Finding the biaxial strain in the (0001) plane that gives Cu2TeSe (P-6m2) a chosen volume per atom

My aim was to find the biaxial strain in the (0001) plane for which the volume per atom of Cu2TeSe (P-6m2) comes to 19.86 Å³ with an accuracy of 0.01 Å³. I did this with revPBE in SIESTA. My calculations are limited to the settings -3, -2, -1 and 0 %.

The first calculation was at -1 %, and the result was 19.96 Å³. Because stretching a crystal usually gives it more volume, and my value was too high, I tried -2 % next and obtained 19.86 Å³. That is close enough to the target of 19.86 Å³, and the search ended after two runs.